Adjusting the biaxial strain in the (001) plane until Fe3NiPt (P4mm) has the wanted in-plane stress

The question is at which biaxial strain in the (001) plane the in-plane stress of Fe3NiPt (P4mm) reaches 3.08 GPa, within 0.40 GPa. I answer it with PBEsol calculations in VASP. Keep in mind that the setup allows -1.6, -0.8, +0.8 and +1.6 % and nothing else.

The first result, at -1.6 %, is -4.37 GPa. The value so far is too low. Since more stretching needs more tensile stress, I move to -0.8 %, which gives -2.09 GPa. A straight line through the last two runs reaches the target at about +1.01 %. The nearest setting available is +0.8 %, and it gives 1.74 GPa. Drawing a straight line through the last two results, I expect the target near +1.36 %. I run the nearest available setting, +1.6 %, and get 3.07 GPa. That is within the tolerance, and the search stops here.